### Tuning the volume per atom of MoSe2 (R3m) by strain along [11-20] under uniaxial stress

Calculations with r2SCAN+D3(BJ) in the unnamed code are used to find the strain along [11-20] under uniaxial stress at which MoSe2 (R3m) attains a volume per atom of 20.305 Å³, to within 0.020 Å³. Runs can be carried out at -3, -2, -1 and 0 %, and at no other setting.

Starting at 0 %, the calculation returns 20.460 Å³. Physical reasoning fixes the next step. The present value is too high, and stretching a crystal usually gives it more volume, so the search continues with -2 %, giving 20.233 Å³.

By a linear estimate through the last two points, the target lies at about -1.4 %. The next run therefore uses -1 % and gives 20.347 Å³. No available setting meets the target within the tolerance. The target of 20.305 Å³ lies between the results for the neighbouring settings -2 % and -1 %, but neither result is close enough. The nearest is -1 %, with 20.347 Å³, and a linear interpolation between the two reaches the target at about -1.4 %.